Which pressure gives CuAg3Br2Cl2 (R-3m) a change in volume per atom of -4.093 %, within 0.300 %? We address this with PBE calculations in VASP 6.6.1. Calculations are available only at 1, 2, 3 and 4 GPa.

We start at 4 GPa. This gives -7.270 %. The first run used a setting at one end of the range and gave a value that is too low. Only settings on one side remain. The next run therefore uses 2 GPa, which gives -4.036 %. The target, -4.093 %, is thus met within the tolerance. In total the search took two runs.